This section looks for the share of B replaced by Ga that gives AlB3N4 (Amm2) a density of 4.00 g/cm³, allowing a tolerance of 0.20 g/cm³. The calculations were carried out with PBEsol in VASP. It should be said that runs could only be carried out at 0, 33.3, 66.7 and 100 %, and no intermediate settings were considered.

Starting at 100 % gives a value of 5.44 g/cm³. The first run used the setting at one end of the available range, and the value it gave was too high. This meant that only the settings on one side of it were left to try, so the next run used 66.7 %, which gave 5.00 g/cm³. This is closer but still short of the target, so I moved further in the same direction to 0 %, which gives 3.41 g/cm³. A straight line through the last two runs reaches the target at about 25 %. The nearest available setting is 33.3 %, which gives 4.41 g/cm³. Although 4.00 g/cm³ falls between the results for the adjacent settings 0 % and 33.3 %, neither result is within the tolerance, so no suitable setting was found. The best available is 33.3 %, which gives 4.41 g/cm³. A linear estimate between the two places the target at about 20 %.